In this part I wanted to find out which of 9 hafnium-doped crystals has a change in volume per atom of 2.3 %, within 0.1 %. I calculated the change in volume per atom for one candidate at a time with rVV10 in the unnamed code. From earlier calculations, I already knew the distance to the site's neighbours of each candidate. These values are listed here:

```
candidate   crystal structure                      defect  mean distance to neighbours (Å)
InSe                      R3m  Hf-doped, cell of 28 atoms                           2.6250
Bi3SbTe6                  R3m  Hf-doped, cell of 40 atoms                           2.9625
TiS2                CdI2 type  Hf-doped, cell of 27 atoms                           2.5341
TiSe2               CdI2 type  Hf-doped, cell of 27 atoms                           2.6680
Ge2BiSbTe5                R3m  Hf-doped, cell of 36 atoms                           2.9601
Ge2Sb2Te5               P-3m1  Hf-doped, cell of 36 atoms                           2.9496
TiNb2PtS8                P3m1  Hf-doped, cell of 48 atoms                           2.5496
Sb2Te2Se                 R-3m  Hf-doped, cell of 35 atoms                           2.8481
GeSb2Te4                  R3m  Hf-doped, cell of 28 atoms                           2.9508
```

I chose the next candidate based on earlier results for hafnium-doped crystals, where a larger distance to the site's neighbours usually comes with a smaller change in volume per atom. The first candidate I calculated was Hf-doped Ge2Sb2Te5, and its change in volume per atom came out as −0.1 %. Because the result was too low, I looked for a smaller distance to the site's neighbours and chose Hf-doped TiS2 at 2.5341 Å. I got 2.3 %. This crystal matches the target of 2.3 % within the tolerance, which ended my search.